Volume per atom of CsMn2P2 (I4/mmm) versus biaxial strain in the (110) plane: search for a target value

Runs with PET-OMat-S in UPET determine at which biaxial strain in the (110) plane the volume per atom of CsMn2P2 (I4/mmm) comes to 21.671 Å³, within 0.040 Å³. Only the settings -2.25, -1.5, -0.75 and 0 % are accessible to the calculations.

A first run at -0.75 % gives 21.406 Å³. The result so far is too low. The search continues on the side indicated by the fact that stretching a crystal usually gives it more volume, with 0 % giving 21.682 Å³. This satisfies the target within tolerance, and the search ends. Exactly 21.671 Å³ corresponds, by interpolation, to about -0.030 %.